**Search for a prescribed degree of spin polarisation near the Fermi level among crystals that contain nickel**

Using VASP 6.6.1 with revPBE, we screen 12 crystals that contain nickel one by one for a degree of spin polarisation near the Fermi level of 39.49 % within 2.00 %. Structures were relaxed beforehand with PBE. The mean atomic mass, already known, is listed for each candidate:

| candidate | mean atomic mass (u) |
|---|---|
| FeNi3 (Cu3Au type) | 58.0 |
| Fe2NiPtB2 (Fmm2) | 64.5 |
| Al4CoNi2Pt (I4/mmm) | 59.9 |
| Ni2Pd (P-3m1) | 74.6 |
| NiPt (P4/mmm) | 126.9 |
| Fe2NiRuB2 (Fmm2) | 48.8 |
| Fe2CoNiB2 (Fmm2) | 41.8 |
| MnFe2NiB2 (Fmm2) | 41.2 |
| FeNi (C2/m) | 57.3 |
| Ba2MnNiO6 (P4/mmm) | 48.4 |
| Fe2NiPdB2 (Fmm2) | 49.7 |
| CoNiB (Fmmm) | 42.8 |

Among crystals that contain nickel, a higher mean atomic mass has mostly gone with a higher degree of spin polarisation near the Fermi level in earlier results, and this guides the search. For Ni2Pd, the first candidate, the degree of spin polarisation near the Fermi level is 77.28 %. To lower the result, the next candidate has a lower mean atomic mass: Fe2CoNiB2 at 41.8 u, yielding 38.37 %. This is the crystal sought, found after two runs.